Question: at which biaxial strain in the (111) plane does the mean nearest-neighbour distance of BaB6 (Pm-3m) reach 1.910 Å, within 0.002 Å? I answer it with revPBE+D3(BJ) calculations in CP2K 2026.2. Runs are possible at -1.5, 0, +1.5 and +3 % only, so I have to work with those points.

Run 1, at 0 %, gives 1.931 Å.

The last result is too high, and stretching a crystal usually moves its atoms apart. I therefore chose -1.5 % as the next setting. Result: 1.910 Å. That is within the tolerance, so I stop here after two runs.